The aim is to find the biaxial strain in the (100) plane at which the minimum direct gap of Pb3O4 (Pbam) reaches 2.37 eV, within 0.01 eV. Calculations with mBJ in VASP 6.6.1 are used to answer this. All structures used here had first been relaxed with r2SCAN. At settings other than -1.5, -0.75, 0, +0.75 and +1.5 %, no runs could be done.

The search begins at -0.75 %, and the result there is 2.35 eV. Too low so far, and with only one run the direction is not known. A second run at -1.5 % gives 2.38 eV.

This meets the target within the tolerance, which ended the search. If the runs are interpolated, the setting for exactly 2.37 eV is about -1.250 %.